Finding the biaxial strain in the (0001) plane that gives Nb2C (CdI2 type) the wanted density

We're searching for the biaxial strain in the (0001) plane that gives Nb2C (CdI2 type) a density of 7.712 g/cm³, plus or minus 0.010 g/cm³, by running PBE in CP2K at several settings. The set of possible runs is limited to -1, -0.5, 0, +0.5 and +1 %.

The first run, at 0 %, gives 7.653 g/cm³. The current value is too low. It is known that stretching a crystal usually lowers its density. Following that, the next setting is −0.5 %, with a result of 7.707 g/cm³. This result is within the tolerance, which ends the search.